At which pressure does the density of Si5Ge (I-4m2) come to 2.90 g/cm³, within 0.01 g/cm³? We answer this with PBEsol calculations in GPAW. The settings we can compute are limited to 0, 1, 2 and 4 GPa.

The first run, at 0 GPa, gives 2.87 g/cm³. The value so far is too low. Since pressure raises the density, the next setting to try is 2 GPa, which gave 2.93 g/cm³. From a straight line through the two latest points, the target should lie near 1.0 GPa. At 1 GPa, the nearest available setting, we get 2.90 g/cm³. With that, the result is within the tolerance and the search is done.